### Finding the strain along [11-20] under uniaxial stress at which SiGe (P3m1) reaches a target density

The density of SiGe (P3m1) depends on the strain along [11-20] under uniaxial stress. Using LDA in CP2K, we search for the setting that brings it to 4.002 g/cm³, within 0.004 g/cm³. Calculations can be carried out only at the following settings: 0, +1.2, +2.4 and +3.6 %.

Starting at 0 %, the value comes out as 4.063 g/cm³. Because the current value is too high and stretching a crystal usually lowers its density, the setting is moved accordingly. The run at +2.4 % gives 4.004 g/cm³. Since this is within the tolerance, the search is complete.